A band gap of 1.5 eV, within 0.1 eV, is sought among 9 crystals of four elements. Candidates are calculated one after another with PBE0@PBE in GPAW 26.7.0. The calculations used structures relaxed beforehand with r2SCAN+D3(BJ).

The table below gives the known mean atomic mass of every candidate.

\begin{tabular}{lr}
\hline
candidate & mean atomic mass (u) \\
\hline
Bi2Sb4Te8Se (Cm) & 134 \\
WMo3Se2S6 (Pm) & 68 \\
Bi2Sb2Te5S (Cm) & 133 \\
GaIn3TeSe3 (Pm) & 97 \\
BiSb3Te3Se3 (Cm) & 119 \\
Ga3In3TeSe5 (Cm) & 90 \\
SbAsS2I2 (P2\_1/m) & 86 \\
ZnCdBr2Cl2 (Cm) & 68 \\
Pt2SnSe3S3 (P3m1) & 94 \\
\hline
\end{tabular}

The search was guided by earlier results for crystals of four elements. In these, the band gap is mostly smaller where the mean atomic mass is higher.

1. The search starts with Bi2Sb2Te5S. The result is 0.9 eV.
2. This is too low. A crystal with a lower mean atomic mass is next. This is BiSb3Te3Se3, with a mean atomic mass of 119 u. It gives 0.8 eV.
3. The result for BiSb3Te3Se3 moved away from the target. This goes against the rule of thumb. The mean atomic mass is not all that counts. The search continues. Since the value falls short of the target, we turn to a crystal with a lower mean atomic mass, Pt2SnSe3S3 (94 u). Its result is 1.6 eV.

This crystal is the one sought. The search needed three runs in total.